The aim is to find the biaxial strain in the (111) plane at which the minimum direct gap of AlSb (zinc blende) reaches 1.52 eV, within 0.02 eV. Calculations with PBEsol in VASP 6.6.1 are used to answer this. Calculations are available only at the settings -1.2, 0, +1.2 and +2.4 %.

The search begins at 0 %, where the result is 1.45 eV. A second point is needed, as the value is too low but one run cannot show which way to go. At -1.2 %, the result is 1.51 eV. The result falls within the tolerance, which ends the search after two runs.